The aim was to find the biaxial strain in the (001) plane at which the band gap of Si5GeN8 (I-4) reached 4.22 eV, within 0.01 eV. Calculations with SCAN in VASP 6.6.1 were used to answer this. Before these calculations, the structures had been relaxed with PBEsol. Runs were possible only at the following settings: -0.8, 0, +0.8 and +1.6 %.

At 0 %, the first run gave 4.17 eV. The result was too low. With only one point, the direction was unknown, so −0.8 % was tried next, and it gave 4.22 eV. With the result within the tolerance around the target of 4.22 eV, the search was complete after two runs.